Which of 16 crystals of space group R3 comes to a band gap of 2.58 eV, within 0.20 eV, was determined through successive r2SCAN calculations in VASP 6.6.1, one candidate per run. All calculations start from geometries that had been relaxed with PBE.

The table below gives the known mean atomic mass of every candidate.

```
candidate  mean atomic mass (u)
Ni3Si4Ge                   45.1
MgCdPb2O6                  64.7
ScAl2InO6                  31.0
Li2NbOsO6                  39.3
TaWMoP3                    92.3
Si5SnC6                    27.6
Ca3SiGe5                   56.8
KNaSb2O6                   40.2
HfZn2SnO6                  52.4
Fe4Co3                     57.2
AlGa3O6                    33.2
Ga6AsP5                    54.0
Pd4Se7S                    84.2
Ti2AlCuO6                  28.2
ScIn3O6                    48.5
LuSc3O6                    40.6
```

For crystals of space group R3, earlier calculations indicate that the band gap is mostly smaller where the mean atomic mass is higher. The search made use of this.

Starting with Ca3SiGe5, the calculation gives a band gap of 0.00 eV.

Since the value falls short of the target, the next candidate is Ti2AlCuO6, whose mean atomic mass is lower at 28.2 u. Its result is 1.11 eV.

The result lies below the target, and the search moves to a lower mean atomic mass. For Si5SnC6 (27.6 u) the calculation yields 2.76 eV.

Its result meets the target of 2.58 eV within the tolerance, which identifies it as the crystal sought.